The task was to determine the biaxial strain in the (0001) plane that brings the density of AlGaInP3 (P3m1) to 3.615 g/cm³ within 0.010 g/cm³. I used PET-OMat-S in UPET for this. Only the settings -2, -1, 0, +1 and +2 % can be run, and no values in between.

I began at −1 %, which gave 3.778 g/cm³.

It is known that stretching a crystal usually lowers its density. As the value was too high, the next run used 0 %, and the result was 3.721 g/cm³.

On a straight line through the two latest runs, the target falls at about +1.9 %. The run at +2 %, the closest available, gave 3.612 g/cm³.

With this result the target is met within the tolerance, after three runs.